In this protocol the share of F replaced by Cl is varied until the band gap of Cs2PtF6 (Fm-3m), calculated with r2SCAN in the unnamed code, matches 2.334 eV within 0.010 eV. Runs are available at 0, 16.7, 50, 83.3 and 100 % and at no other setting.

The first run, at 0 %, gives 3.350 eV. The extreme setting used in the first run produced a value that was too high, which leaves only one side of the range open. The run with 50 % follows and gives 2.358 eV. The change moved the value toward the target without reaching it. The next run is therefore made further on, at 100 %, and yields 2.292 eV. A linear estimate based on the two latest runs puts the target near 68 %. Running at 83.3 %, the nearest available setting, we obtain 2.332 eV. The target of 2.334 eV is thus met within the tolerance, which concludes the search.

For reference, all runs are summarized below in the order in which they were made.

\begin{tabular}{lr}
\hline
share replaced (\%) & band gap (eV) \\
\hline
0 & 3.350 \\
50 & 2.358 \\
100 & 2.292 \\
83.3 & 2.332 \\
\hline
\end{tabular}